On the strain along [0001] under uniaxial stress needed for a given volume per atom in B6P (R-3m)

At which strain along [0001] under uniaxial stress does the volume per atom of B6P (R-3m) reach 8.84 Å³, within 0.01 Å³? Calculations with PBE in VASP 6.6.1 answer this. Runs could be performed at -0.5, 0, +0.5 and +1 % and at no other settings.

A first calculation at -0.5 % gives 8.74 Å³. The value so far was too low. Since stretching a crystal usually gives it more volume, the next run moved to 0 %, which gave 8.78 Å³.

Further along, at +0.5 %, the value becomes 8.81 Å³, the previous step having been too short. Drawing a straight line through the last two results puts the target near +1.00 %, so the next run is at +1 %, the closest setting available. It gives 8.84 Å³. The result falls within the tolerance, which concluded the search.